The task is to find, among 8 films with (111) faces that contain chlorine, one with an ionisation energy of 6.56 eV, give or take 0.05 eV. Each candidate is calculated in turn with PBEsol in VASP 6.6.1. The mean nearest-neighbour distance of every candidate is known from previous calculations. Here they are.

```json
[
  {"candidate": "Cs2TiCl6(111)", "crystal structure": "Fm-3m", "film": "17.6 Å", "mean nearest-neighbour distance (Å)": 2.61},
  {"candidate": "Si4Cl(111)", "crystal structure": "–", "film": "13 Å, H-capped, Cl at the surface", "mean nearest-neighbour distance (Å)": 2.24},
  {"candidate": "Cs2HfCl6(111)", "crystal structure": "Fm-3m", "film": "11.9 Å", "mean nearest-neighbour distance (Å)": 2.69},
  {"candidate": "Ge4Cl(111)", "crystal structure": "–", "film": "13 Å, H-capped, Cl at the surface", "mean nearest-neighbour distance (Å)": 2.33},
  {"candidate": "Ge3Cl(111)", "crystal structure": "–", "film": "10 Å, H-capped, Cl at the surface", "mean nearest-neighbour distance (Å)": 2.30},
  {"candidate": "Cs2SnCl6(111)", "crystal structure": "Fm-3m", "film": "17.9 Å", "mean nearest-neighbour distance (Å)": 2.71},
  {"candidate": "Si3Cl(111)", "crystal structure": "–", "film": "9 Å, H-capped, Cl at the surface", "mean nearest-neighbour distance (Å)": 2.21},
  {"candidate": "Ca3Cl2F4(111)", "crystal structure": "–", "film": "9 Å, Cl at the surface", "mean nearest-neighbour distance (Å)": 2.42}
]
```

The choice of candidates draws on a trend seen in films with (111) faces that contain chlorine. There, a larger mean nearest-neighbour distance mostly goes with a higher ionisation energy.

1. First up is Cs2HfCl6(111), with a result of 6.82 eV.
2. This is above the target. A candidate with a smaller mean nearest-neighbour distance should help, and Cs2TiCl6(111) has one, at 2.61 Å. Its result is 6.59 eV.

It lies within the tolerance, so this is the crystal that was sought. The search took two runs.